Which of the crystals that contain indium has the wanted bulk modulus

The task here is to find, among 8 crystals that contain indium, a crystal whose bulk modulus is 186.7 GPa within 6.0 GPa. Each candidate is calculated in turn with PBEsol in the unnamed plane-wave code. For each candidate, the formation energy is already known from earlier calculations, and we list it below.

| candidate | structure | formation energy (eV/atom) |
|---|---|---|
| Sc3Ga2InN6 | C2/m | -1.0024 |
| InAu2Pd | P4/mmm | -0.2963 |
| In3AgAs2Se2 | P-4m2 | -0.2746 |
| In4SeS3 | Pm | -0.5214 |
| GaInSb2 | P-4m2 | -0.0824 |
| InNi3Sn2 | P6/mmm | -0.2977 |
| In2Ag2SeS3 | C2 | -0.4210 |
| YSc2In2N5 | P1 | -1.0831 |

The search is guided by a trend seen in earlier results for crystals that contain indium, namely that those with a higher formation energy mostly have a lower bulk modulus.

1. The first candidate is In4SeS3. Its bulk modulus is 32.5 GPa.
2. Too low. Following the rule of thumb, we move to a lower formation energy and calculate YSc2In2N5 (-1.0831 eV/atom), which gives 185.7 GPa.

This crystal therefore meets the target of 186.7 GPa within the tolerance, and the search ends after two runs.